Searching crystals of three elements for a given minimum direct gap

Which of 12 crystals of three elements has a minimum direct gap of 1.002 eV, within 0.090 eV? To answer this, the candidates are calculated one at a time with LAK in VASP. The geometry of each crystal was relaxed beforehand, using PBE+D3(BJ). The mean atomic mass is already known for all candidates. It is given in the table below.

| candidate | structure | mean atomic mass (u) |
|---|---|---|
| MoTeS | P-3m1 | 85 |
| MoSeS | R3m | 69 |
| Mo2SeS3 | P3m1 | 61 |
| ZrHfCl8 | P2 | 55 |
| Ga3InSe4 | P3m1 | 80 |
| Bi2TeSe2 | R-3m | 141 |
| MoTeSe | P6_3mc | 101 |
| SbSeS | C2/m | 78 |
| BiSbS3 | R3m | 85 |
| ZnSnS3 | R3c | 56 |
| AlB7N8 | Imm2 | 13 |
| HgICl | P-4m2 | 121 |

The choice is guided by earlier results. For crystals of three elements, those with a higher mean atomic mass mostly show a smaller minimum direct gap.

The first candidate is MoTeS. Its minimum direct gap comes out as 1.536 eV. Since this is too high, MoTeSe is chosen next. Its mean atomic mass, 101 u, is higher. It gives 1.445 eV. The result is too high. The next candidate is HgICl, with a higher mean atomic mass of 121 u. It gives 1.103 eV. On a straight line through the last two points, the target lies at a mean atomic mass of about 127 u. Bi2TeSe2, with 141 u, is nearest among those left. Its result is 1.020 eV. That matches the target. No further crystal needs to be checked.